The goal is a crystal with an electron affinity of 2.717 eV. A deviation of up to 0.100 eV is accepted. There are 13 films that contain oxygen to choose from. We calculate them one by one with AM05 in SIESTA. The geometries come from an earlier relaxation with PBEsol. Earlier calculations provide the band gap for each candidate, as listed in the table.

| candidate | crystal structure | film | band gap (eV) |
|---|---|---|---|
| InGaZnO4(11-20) | R3m | 5.0 Å | 1.228 |
| YTaO4(010) | P2/c | 5.4 Å | 4.630 |
| In2O3(0001) | R-3c | 7.3 Å | 1.738 |
| NbCrO4(100) | I-4m2 | 3.9 Å | 0.379 |
| SiO2(100) | rutile | 6.3 Å | 4.491 |
| Lu2Si2O7(110) | C2/m | 5.3 Å | 3.675 |
| CdAs2O6(11-20) | P-31m | 4.9 Å | 2.250 |
| TiO2(101) | P4_2/mnm | 9.9 Å | 2.106 |
| HfO2(001) | P2_1/c | 5.2 Å | 4.290 |
| LuYO3(11-20) | P6_3/mmc | 7.3 Å | 2.945 |
| VTlO3(010) | Pbcm | 11.0 Å | 2.723 |
| Al2O3(11-20) | R3m | 7.5 Å | 3.212 |
| NbCuO3(11-20) | R-3c | 10.3 Å | 0.911 |

The choice follows a trend seen in earlier results for films that contain oxygen. Those with a larger band gap mostly have a smaller electron affinity.

The first candidate is CdAs2O6(11-20). Its electron affinity comes out at 5.179 eV.

This lies above the target. We therefore try YTaO4(010), whose band gap is larger, at 4.630 eV. Its result is 2.807 eV.

This meets the target of 2.717 eV, so the search ends here.